Task: find, among 13 crystals of four elements, a crystal whose effective hole mass is 0.4 mₑ (tolerance 0.1 mₑ). Method: SCAN, program: VASP, one candidate per run. The structures used here are those relaxed with PBE.

Previous calculations provide the band gap of all candidates. They are collected in the following table.

\begin{tabular}{lrr}
\hline
candidate & structure & band gap (eV) \\
\hline
AlFe2BiO6 & R3 & 1.3 \\
YScAlN3 & C2/m & 0.8 \\
ScGa3In2N6 & Cm & 1.3 \\
K4AgAuSb2 & C2/m & 1.3 \\
Mg6ZnSnSe8 & C2/m & 0.6 \\
Ca2Mg4Bi3As & Cm & 0.7 \\
NaZr2HO5 & Cm & 3.2 \\
LaLuTa2O8 & C2 & 4.4 \\
Lu2TaNbO8 & P2 & 3.9 \\
Li2ZnSnS4 & I-4 & 2.5 \\
AlGaWO6 & P-42\_1m & 1.7 \\
Hf2SiSnO8 & I-4m2 & 3.8 \\
AlBSbAs & P3m1 & 0.8 \\
\hline
\end{tabular}

Among crystals of four elements, a larger band gap has mostly gone with a larger effective hole mass in earlier results. The search uses this as a guide.

1. We start with NaZr2HO5. The result is 1.7 mₑ.
2. To lower the result, ScGa3In2N6 is taken next, with a smaller band gap of 1.3 eV. It gives 0.5 mₑ.

The result is within the tolerance, so this is the crystal that was looked for.